### Ti3Co3SiGe2 (P-62m): finding the biaxial strain in the (0001) plane that gives the wanted strain normal to the plane

For Ti3Co3SiGe2 (P-62m), which biaxial strain in the (0001) plane gives a strain normal to the plane of 0.5 %? A result within 0.1 % counts. We find out with PBEsol in VASP. Pick from -1, -0.5, +0.5 and +1 %. Those are the only settings we can run.

The first try is at −1 %, and it gives 1.0 %. The last value was too high. Since a crystal that is stretched in a plane usually gets thinner across it, the right move is toward −0.5 %. The result there is 0.5 %. That is within the tolerance, so the search stops here.